The aim of this numerical experiment is to find, among 10 crystals of two elements, one whose maximum zone-centre phonon frequency without LO shift is 231.08 cm⁻¹ within 10.00 cm⁻¹. The maximum zone-centre phonon frequency without LO shift is calculated with PET-OMat-S in UPET, one candidate at a time. The starting point is the volume per atom of the candidates, taken from earlier calculations and given in the following table.

| candidate | structure | volume per atom (Å³) |
|---|---|---|
| MnCo2 | I4/mcm | 11.1 |
| Na2S | antifluorite | 23.6 |
| SiGe | Pmm2 | 21.9 |
| FeNi2 | P2/m | 11.1 |
| Si7C5 | Cm | 12.7 |
| ZnRh | CsCl type | 13.8 |
| Hf8N5 | P-4m2 | 14.4 |
| MoN | NiAs type | 10.0 |
| AgMo | CsCl type | 16.6 |
| TaRh | P4/nmm | 16.3 |

For crystals of two elements, earlier results indicate that a larger volume per atom mostly comes with a lower maximum zone-centre phonon frequency without LO shift, so the next candidate is picked accordingly.

The calculation for Si7C5, the first candidate, yields 1478.15 cm⁻¹. Because the last result is too high, we move to Na2S, whose volume per atom of 23.6 Å³ is larger. The calculation yields 189.93 cm⁻¹. The straight line through the last two results hits the target near 23.3 Å³ in volume per atom. Of the crystals left, SiGe is nearest, with 21.9 Å³. It comes out at 458.47 cm⁻¹. With the target set at 231.08 cm⁻¹, the computed values and the rule behind the search indicate that the crystal sought should have a volume per atom somewhere between 21.9 Å³ and 23.6 Å³. None of the untried candidates lies in that range, so the search ends after three runs. The result that came nearest was 189.93 cm⁻¹, obtained for Na2S.